The question here is at which pressure the density of SnO2 (Pa-3) reaches 7.577 g/cm³, within 0.010 g/cm³. Calculations with rigid-ion Morse in LAMMPS 22 Jul 2025 are used to answer it. The available settings are limited to 0, 2, 4, 6 and 8 GPa, and no runs are possible between or beyond them.

The search begins at 0 GPa. The result is 7.508 g/cm³. With the result too low, the choice of the next setting follows from the fact that pressure raises the density. Running 4 GPa gives 7.634 g/cm³. A linear estimate from the last two runs puts the target at about 2.2 GPa. We run the nearest available setting, 2 GPa, and get 7.572 g/cm³. This is within the tolerance, so the search ends here after three runs.